### A crystal with a set formation energy among crystals that contain niobium

Candidates: 9 crystals that contain niobium. Wanted: a formation energy of −1.604 eV/atom, tolerance 0.080 eV/atom. The formation energy is computed candidate by candidate with PBE in SIESTA. Already available for all candidates: the mean atomic mass.

| candidate | mean atomic mass (u) |
|---|---|
| Nb2WCN2 (P3m1) | 68.28 |
| ZrNbF6 (Fm-3m) | 37.26 |
| TiNbN2 (P-6m2) | 42.20 |
| NbIr2WO8 (Pmmm) | 65.76 |
| Ta5NbN3 (Cm) | 115.52 |
| TaNbO4 (Cmmm) | 56.31 |
| NbVCN (P3m1) | 42.47 |
| RbCa2Nb3O10 (P4/mmm) | 37.77 |
| NbPO4 (Cmcm) | 31.31 |

Earlier results for crystals that contain niobium show a trend. Those with a higher mean atomic mass mostly have a higher formation energy. This guides the choice of the next candidate. The first candidate is NbPO4. Its formation energy comes out as −2.185 eV/atom. That is too low. Next comes a crystal with a higher mean atomic mass: NbVCN, at 42.47 u. It gives −0.762 eV/atom. By a straight line through the last two points, the target lies at a mean atomic mass of about 35.87 u. The next pick is ZrNbF6 (37.26 u), which gives −3.155 eV/atom. Linear estimate from the last two results: mean atomic mass of about 40.64 u. Nearest remaining candidate: TiNbN2, 42.20 u. Result: −1.582 eV/atom. The target was −1.604 eV/atom. This crystal meets it. No further candidates are needed.